The aim is to identify, among 10 crystals of space group R-3m, one with a minimum direct gap of 7.55 eV (within 0.20 eV), calculating candidates one after another with r2SCAN in VASP. For every crystal, the structure entering these calculations had first been relaxed with PBE. The mean atomic mass is already known for every candidate and is listed below.

```
candidate  mean atomic mass (u)
Hf5SiN8                    73.8
GeSnTe2                   111.6
AlAgO2                     41.7
Ba3Nb2O8                   55.8
Sc4GaN5                    32.0
K4BeP2                     32.5
Pb2TeSe                   155.2
ZrHfO4                     55.6
LiYF4                      28.6
Pb5SeS4                   124.3
```

Earlier results for crystals of space group R-3m show that those with a higher mean atomic mass mostly have a smaller minimum direct gap. This trend guided the choice of candidates.

To begin, Sc4GaN5 is taken, giving a minimum direct gap of 1.76 eV. Since the value is below the target, the next choice is LiYF4, whose mean atomic mass is lower at 28.6 u. The result is 7.59 eV. Because this result lies within the tolerance, this crystal is the one sought, identified after two runs.